## Screening crystals of space group P-4m2 for a target density

We search 11 crystals of space group P-4m2 for a density of 7.64 g/cm³. The tolerance is 0.20 g/cm³. Candidates are calculated one after the other with PET-OMat-S in UPET.

Below, each candidate appears with its known mean atomic mass.

| candidate | mean atomic mass (u) |
|---|---|
| In2AsN | 80 |
| HgCdSe2 | 118 |
| Al2AsN | 36 |
| Ga2AsN | 57 |
| Sc2Fe3Ru3C2 | 58 |
| Li2VS2 | 26 |
| MgCdTe2 | 98 |
| VSiC2 | 26 |
| Ca2Sn3Pb3 | 132 |
| KCrCuN2 | 37 |
| Al3C2F | 21 |

Among crystals of space group P-4m2, those with a higher mean atomic mass mostly have a higher density, according to earlier results. The search uses this trend.

First, Ga2AsN: the density is 5.54 g/cm³. Since the value is too low, we try MgCdTe2. Its mean atomic mass of 98 u is higher. The result is 4.59 g/cm³. For MgCdTe2, the value went the wrong way. The mean atomic mass alone does not decide the result. We continue. Since the value is too low, we try Ca2Sn3Pb3. Its mean atomic mass of 132 u is higher. The result is 7.62 g/cm³. This crystal matches the target of 7.64 g/cm³. No further candidates are needed.